We determine, with PW91 in ABINIT 10.8.3, the biaxial strain in the (0001) plane at which Ta2C (CdI2 type) attains a volume per atom of 14.145 Å³ to within 0.040 Å³. Calculations are available only at -2, -1, 0, +1 and +2 %.

Starting at 0 % gives 13.961 Å³. The result so far is too low. Given that stretching a crystal usually gives it more volume, +1 % is run next and yields 14.161 Å³. This is within tolerance, and the search ends.